The aim is to find the biaxial strain in the (001) plane at which GaInAsP (Pmn2_1) has a density of 5.026 g/cm³, within 0.009 g/cm³. Each run is a PET-MAD-S 1.6+D3(BJ) calculation in UPET. The choice of setting is restricted to -2, -1, 0, +1 and +2 %.

A first calculation at +1 % yields 5.006 g/cm³.
The current value is too low. Since stretching a crystal usually lowers its density, the next run uses 0 %, which gives 5.053 g/cm³.
Between the neighbouring settings 0 % and +1 % the result passes through 5.026 g/cm³, yet neither is within tolerance. The nearer of the two is +1 %, giving 5.006 g/cm³. The linear estimate for the target is about +0.6 %.